Finding the pressure at which K (bcc) reaches a target elastic constant C11

To find the pressure that brings the elastic constant C11 of K (bcc) to 11.4 GPa (tolerance 0.9 GPa), we ran a series of PBEsol calculations in Quantum ESPRESSO. Within this study, runs can be made at 0, 2, 4 and 6 GPa and at no other setting.

Our initial setting of 0 GPa gives 4.8 GPa.

2 GPa was tried next, because the first run, made at the end of the range of settings, gave a value that was too low and left candidates on one side only. It gave 11.9 GPa.

This lies within the tolerance, and the search for 11.4 GPa ended after two runs.